Which value of the biaxial strain in the (0001) plane brings NaLiBrCl (R3m) to the wanted static permittivity

I wanted to find the biaxial strain in the (0001) plane at which NaLiBrCl (R3m) has a static permittivity of 9.66 (tolerance 0.50), so I ran the unnamed code with PBE at several settings. I can't choose the setting freely. The runs can be done at -3, -1.5, 0, +1.5 and +3 % and at no other values.

I started at +1.5 % and got 16.36. The value was above the target. Since a single run doesn't show the direction, I made a second one at +3 %, which gave 23.57. Following a straight line through the last two results, I expected the target near +0.1 %. So I tried 0 %, the nearest setting, and got 13.05. The last two runs, joined by a straight line, point to about −1.0 %. I went with −1.5 %, the closest I could do, which gave 11.14. A linear estimate from the two latest runs gives about −2.7 %. The nearest available setting is −3 %, and there the result was 9.89. This is close enough to 9.66, and the search ended with that run.